Finding the strain along [010] under uniaxial stress at which NbAlO4 (C2/m) reaches a chosen band gap

Using VASP with evGW0@PBEsol, several runs were made to find the strain along [010] under uniaxial stress at which NbAlO4 (C2/m) has a band gap of 6.244 eV, allowing a difference of 0.006 eV. For the relaxation of the crystal structures, HSE06 was used, a different method from the one behind these values. It should be kept in mind that runs are possible only at -0.75, 0, +0.75 and +1.5 %.

The search starts at 0 %, where the result is 6.206 eV. The value is below the target. Since a single run does not show the direction, a second run at +1.5 % is needed, and it gives 6.130 eV. A linear estimate from the last two runs gives about −0.75 %. The next run is therefore made at −0.75 %, the nearest available setting, and gives 6.241 eV. This is within the tolerance of the target, so the search ends here.